A value of the strain along [001] under uniaxial stress is sought for which HfWO4 (Pc) has a density of 10.911 g/cm³, within 0.004 g/cm³. The density is calculated with PBEsol using VASP. Only the settings 0, +1, +2 and +3 % can be used for runs.

The search is begun at 0 %, where 10.942 g/cm³ is found. So far the value is too high. It is known that stretching a crystal usually lowers its density, and the search is therefore moved to +2 %, where 10.888 g/cm³ results.

The last two runs, joined by a straight line, put the target at roughly +1.1 %. The run is made at +1 %, the nearest available setting, and gives 10.914 g/cm³. The tolerance is met, and no further runs are needed. In all, three runs were made.